Out of 13 crystals of space group Immm, we want the one with a band gap of 2.58 eV, within 0.10 eV. Candidates are calculated in turn with PBE, using FLEUR. The atoms sit where a prior LDA relaxation put them. We already have the mean atomic mass of each candidate, shown below.

<table>
<tr><th>candidate</th><th>mean atomic mass (u)</th></tr>
<tr><td>TiGeO4</td><td>31</td></tr>
<tr><td>CaMg4O5</td><td>22</td></tr>
<tr><td>TaNb2CN2</td><td>68</td></tr>
<tr><td>Ta2VC3</td><td>75</td></tr>
<tr><td>Mg4HgO5</td><td>38</td></tr>
<tr><td>Mg4CdO5</td><td>29</td></tr>
<tr><td>Mg4ZnO5</td><td>24</td></tr>
<tr><td>Hf3TiO8</td><td>59</td></tr>
<tr><td>Bi4Te3S3</td><td>131</td></tr>
<tr><td>CoNi2Si6</td><td>38</td></tr>
<tr><td>Zr2GeSnO8</td><td>42</td></tr>
<tr><td>Zr2HfTiO8</td><td>45</td></tr>
<tr><td>NiIr2Si6</td><td>68</td></tr>
</table>

The choice follows a trend seen for crystals of space group Immm. Earlier results show that a higher mean atomic mass mostly comes with a smaller band gap.

1. We start with Ta2VC3: 0.00 eV.
2. That is too low, so the next pick has a lower mean atomic mass: Mg4CdO5, at 29 u. It gives 2.53 eV.

That is close enough to 2.58 eV. This crystal is the answer, and the search took two runs.